Screening crystals that contain germanium for a given effective electron mass

The aim here is to find, among 13 crystals that contain germanium, one with an effective electron mass of 0.566 mₑ to within 0.020 mₑ. Each candidate is calculated in turn using PBE in VASP.

The table below summarizes what earlier calculations give for the band gap of each candidate.

```
candidate      structure  band gap (eV)
Al2GeSnO6             R3            1.1
Ge2SnO6             C222            2.4
SrCaGe              Pnma            0.5
Sc2GeSnO7             Cm            3.4
HfSi4GeN8            I-4            2.4
HfSi2GeO8             P3            4.4
MgGeN2            P2_1/c            2.3
ZnGeO2              Cmmm            0.6
HfSiGeN4              Pm            2.0
GePbB2O6             R-3            3.6
Si3Ge              P-4m2            0.4
Ge2SnS3               Cm            0.9
Hf2Si4GeSnO16      P-4m2            1.4
```

For crystals that contain germanium, a larger band gap has mostly gone along with a larger effective electron mass in earlier results. That trend guides which candidate to try. Starting with Si3Ge, the calculation gives 0.297 mₑ. The value falls short, so we move to Ge2SnO6, with a larger band gap of 2.4 eV, and obtain 0.383 mₑ. Since the result is below the target, the next candidate should have a larger band gap. We pick GePbB2O6 (3.6 eV), which gives 0.560 mₑ. That settles it: this is the crystal the search set out to find.